Finding the biaxial strain in the (001) plane that gives Ni2SiGe (Pmn2_1) the wanted mean nearest-neighbour distance

We seek the biaxial strain in the (001) plane at which Ni2SiGe (Pmn2_1) attains a mean nearest-neighbour distance of 2.319 Å to within 0.001 Å, determining it through PET-OMat-S calculations in UPET 0.3.1. Because runs can be performed only at -2, -1, 0, +1 and +2 %, the discussion that follows is confined to these settings.

The first run, at 0 %, gives 2.326 Å. The result so far was too high, and since stretching a crystal usually moves its atoms apart, the next run used -2 %, which gave 2.312 Å. On a linear estimate the target lies at about -1.0 %, and at -1 %, the nearest setting available, one obtains 2.319 Å. As this result falls within the tolerance around the target of 2.319 Å, the search stopped at this point.

The following table gathers all of the runs just described, kept in their original sequence.

```
strain (%)	mean nearest-neighbour distance (Å)
0	2.326
-2	2.312
-1	2.319
```